Calculations with PBE+D4 in CP2K 2026.2 serve to find the biaxial strain in the (110) plane that brings the volume per atom of NaTl (Fd-3m) to 27.49 Å³, to within 0.05 Å³. Calculations are available only at 0, +1, +2 and +3 %, so the answer must be chosen from these settings.

At +1 %, the starting point, the result is 27.83 Å³.

It is known that stretching a crystal usually gives it more volume. The present value is too high, so the search moves to 0 % and obtains 27.46 Å³.

The target of 27.49 Å³ is thereby reached within the tolerance, after two runs in total.

An interpolation between runs gives about +0.08 % as the setting for exactly 27.49 Å³.